Target: a lattice parameter c of 6.2720 Å for HfTi3O8 (Cmmm), give or take 0.0500 Å. The setting to find is the share of O replaced by S. Calculations are done with SevenNet-l3i5 in SevenNet 0.13.0. The available settings are 0, 25, 50, 87.5 and 100 %. There are no runs at any other setting.

We start at 100 %. That gives 7.0210 Å. Too high at an extreme setting means the search can only move one way. The next run uses 87.5 % and returns 6.8811 Å. On a straight line through the last two results, the target sits at about 33 %. At 25 %, the nearest setting, we get 6.1500 Å. Between 25 % and 87.5 % the result crosses the target. So 50 % next, giving 6.4222 Å. The search ends without a match. The target of 6.2720 Å falls between the results for 25 % and 50 %, which are neighbours, but both miss the tolerance. 25 % comes closest with 6.1500 Å. Interpolating linearly gives about 36 % for the target.

Here are all the runs from above, in the order they were done.

```json
[
  {"share replaced (%)": 100, "c (Å)": 7.0210},
  {"share replaced (%)": 87.5, "c (Å)": 6.8811},
  {"share replaced (%)": 25, "c (Å)": 6.1500},
  {"share replaced (%)": 50, "c (Å)": 6.4222}
]
```